The task was to identify, among 10 crystals that contain lithium, a crystal with a band gap of 4.769 eV ± 0.100 eV. I calculated candidates one by one using HSE06@PBE in GPAW 26.7.0. Before these calculations, I relaxed all structures with LDA.

For every candidate, the mean atomic mass was known beforehand. It is listed below.

| candidate | structure | mean atomic mass (u) |
|---|---|---|
| Li2ZrMoO6 | R-3 | 29.7 |
| Li2HfMoO6 | R-3 | 38.4 |
| LiGaO2 | R-3m | 27.2 |
| Li7TaS6 | R3 | 30.1 |
| Li2InCl5 | I4/m | 38.2 |
| KLi2BN2 | I4/mmm | 15.3 |
| LiAlTe2 | R-3m | 72.3 |
| LiLaSn2O6 | Pmm2 | 47.9 |
| NaLiZn3Te4 | P-43m | 81.8 |
| RbLiPb2Cl6 | P4/mmm | 72.0 |

For crystals that contain lithium, earlier results show that a higher mean atomic mass mostly goes with a smaller band gap, and I choose the next candidate on that basis.

I began with NaLiZn3Te4, whose band gap I calculated as 2.023 eV. To bring the value up, I picked LiLaSn2O6, with a lower mean atomic mass (47.9 u), and got 3.468 eV. Linear estimate: mean atomic mass of about 17.4 u. Nearest remaining candidate: KLi2BN2, 15.3 u. Result: 4.830 eV. With this result inside the tolerance, I have found the crystal, after three runs.